## Which biaxial strain in the (111) plane gives ZnSe (zinc blende) the wanted band gap

At which biaxial strain in the (111) plane does the band gap of ZnSe (zinc blende) reach 1.71 eV, within 0.02 eV? We answer this with G0W0@PBE calculations in VASP 6.6.1. The crystal structures had been relaxed with PBE before these calculations. Runs are possible only at 0, +1, +2 and +3 %, so the answer is limited to these settings.

At 0 %, the first result is 2.10 eV. Run one was made at the edge of the available settings. Its value was too high, which leaves settings on one side only. Setting +2 % comes next and gives 1.84 eV. The straight line through the last two results meets the target at roughly +3.0 %. Running at the nearest setting, +3 %, gives 1.72 eV. This is within the tolerance, so the search stops here.